We search 9 crystals of three elements for a band gap of 2.89 eV, allowing 0.20 eV. The band gap of each candidate is computed separately with HSE03 in VASP 6.6.1. All crystals entered the calculations in structures previously relaxed with PBE.

We start from the mean atomic mass of each candidate, already available and shown below.

| candidate | mean atomic mass (u) |
|---|---|
| Al4Sb3P (P-43m) | 63.02 |
| SnSiO4 (Cmmm) | 35.13 |
| K6BiAs (P4/mmm) | 64.81 |
| KAuBr2 (P-3m1) | 98.97 |
| TiSiO4 (I4_1md) | 23.32 |
| LiTaO3 (R-3) | 47.18 |
| In8SbP7 (Cm) | 78.57 |
| LuScO3 (Pnma) | 53.58 |
| Cu2SiO3 (Cmc2_1) | 33.86 |

Candidates are chosen using a trend seen in earlier results for crystals of three elements. Those with a higher mean atomic mass mostly show a smaller band gap.

First, Cu2SiO3: the result is 2.63 eV. The value is short of the target, so we pick TiSiO4, whose mean atomic mass is lower at 23.32 u. The calculation gives 3.01 eV. The result is close enough to 2.89 eV, and this crystal completes the search.